This page tracks a search among 10 crystals that contain hydrogen. The goal is a minimum direct gap of 1.24 eV, give or take 0.20 eV. Candidates are calculated one by one with WC in Quantum ESPRESSO 7.5. The crystal structures were relaxed beforehand with PBEsol. For all candidates, the mean atomic mass is known in advance:

```
candidate,mean atomic mass (u)
Ca3ReH7 (P6_3/mmc),28.5
Na2ScH4ClO4 (P4/nmm),16.2
Mg3ReH7 (P6_3/mmc),24.2
LiHF2 (R-3m),11.5
NaHF2 (R-3m),15.5
Ba2ZnH6 (I4/mmm),38.5
Na2GaH4ClO4 (P4/nmm),18.3
Ba3ReH7 (P6_3/mmc),55.0
Na2BH4ClO4 (P4/nmm),13.4
Na2InH4ClO4 (P4/nmm),22.0
```

For crystals that contain hydrogen, earlier results link mean atomic mass and minimum direct gap. As the mean atomic mass rises, the minimum direct gap usually falls. The choice follows that link.

The first candidate is Na2BH4ClO4. Its minimum direct gap comes out as 4.69 eV. This is too high. So we pick a crystal with a higher mean atomic mass: Ca3ReH7, at 28.5 u. It gives 1.34 eV. This crystal matches the target within the tolerance. The search is done.